### Protocol: the strain along [110] under uniaxial stress needed for a target mean nearest-neighbour distance of Ba2ZrTiO6 (P4/mmm)

I want to find the strain along [110] under uniaxial stress at which Ba2ZrTiO6 (P4/mmm) has a mean nearest-neighbour distance of 2.2060 Å, within 0.0004 Å. For this, I run MACE-MPA-0 calculations in MACE. I can run the calculations only at the following settings: -1.5, -0.75, 0, +0.75 and +1.5 %.

I start at 0 %. The result is 2.2014 Å. The result so far is too low. Since stretching a crystal usually moves its atoms apart, I move to +1.5 %, which gives 2.2059 Å. The result lies within the tolerance. I end the search after two runs.